A search of crystals of two elements for a specified density

From 11 crystals of two elements, a crystal is to be identified whose density is 5.22 g/cm³, within 0.40 g/cm³. The density is obtained one candidate at a time from HSE06 calculations in the unnamed plane-wave code. The mean atomic mass is known for every candidate and is given in the following table.

```
candidate   structure  mean atomic mass (u)
Ta2C             Pnnm                   125
ZnSe         wurtzite                    72
V2In           I4/mmm                    72
VW          CsCl type                   117
Al5Ni            C2/m                    32
BaSi2       CdI2 type                    64
Al2Ni           P-62m                    38
IrRu3        P6_3/mmc                   124
BaO          P6_3/mmc                    77
Cu2Rh       CdI2 type                    77
CoAu3      Cu3Au type                   162
```

Since earlier results for crystals of two elements show that a higher mean atomic mass mostly accompanies a higher density, this relation serves as a guide in choosing among the candidates. The first candidate is Ta2C, whose density comes out as 15.10 g/cm³. Since the value is too high, a candidate with a lower mean atomic mass is chosen, namely Al5Ni (32 u). The calculation gives 3.64 g/cm³. The last two results, joined by a straight line, point to a mean atomic mass of about 45 u. The nearest candidate left is Al2Ni (38 u), which gives 4.72 g/cm³. Since the value is too low, a candidate with a higher mean atomic mass is chosen, namely BaSi2 (64 u). The calculation gives 4.22 g/cm³. The value for BaSi2 departs from the target, contrary to expectation from the mean atomic mass. Other factors evidently play a part. The search proceeds. As the value falls short of the target, the next candidate should have a higher mean atomic mass. This is ZnSe, at 72 u, which gives 5.17 g/cm³. The search is thus complete: this crystal meets the requirement within the tolerance.